### Volume per atom of MnFePt6 (P4/mmm) as a function of biaxial strain in the (001) plane

We determine, with PET-OMat-S calculations in UPET, the biaxial strain in the (001) plane that brings the volume per atom of MnFePt6 (P4/mmm) to 15.234 Å³ within 0.020 Å³. The available settings are limited to 0, +1, +2 and +3 %.

The first run, at 0 %, gives 15.020 Å³.

Given that stretching a crystal usually gives it more volume and that the present value is too low, the next run uses +2 %. Its result is 15.246 Å³.

With this result inside the tolerance, the search is complete after two runs.